Our question: among 14 crystals that contain tellurium, which one has a band gap of 0.82 eV, to within 0.10 eV? Each candidate is calculated separately with HSE06@PBE in GPAW 26.7.0. Before these calculations, the crystal structures had been relaxed with a different method, PBEsol.

For every candidate, the mean atomic mass is already known. The table lists it.

| candidate | mean atomic mass (u) |
|---|---|
| Y2TeO6 (R-3) | 44.60 |
| LiGa2AgTe4 (I-4) | 95.58 |
| Zn2HgTe3 (P6_3mc) | 119.02 |
| GeSnTe2 (R-3m) | 111.63 |
| W2TeO9 (Cmmm) | 53.27 |
| ZnIn2Te4 (I-4) | 115.06 |
| Y3AgTeSeS3 (P-6) | 75.26 |
| Na2CdSnTe4 (I-42m) | 98.44 |
| MgHgTe2 (R3m) | 120.02 |
| Cs2TeI3Br3 (R3m) | 112.65 |
| W2TeO9 (P-3m1) | 53.27 |
| MgCd2Te3 (Imm2) | 105.32 |
| Li2Te (antifluorite) | 47.16 |
| Pb6Te3Se2S (C2/m) | 151.33 |

When we look at earlier results for crystals that contain tellurium, a higher mean atomic mass tends to go with a smaller band gap. That gives us a sensible way to choose.

Our first calculation is for Y2TeO6, with a result of 4.98 eV. Too high. The next candidate should have a higher mean atomic mass, so we take MgHgTe2, at 120.02 u, and get 1.00 eV. We are above the target, so we go to Pb6Te3Se2S, whose mean atomic mass of 151.33 u is higher. This gives 0.78 eV. This lies within the tolerance, so the search ends with this crystal.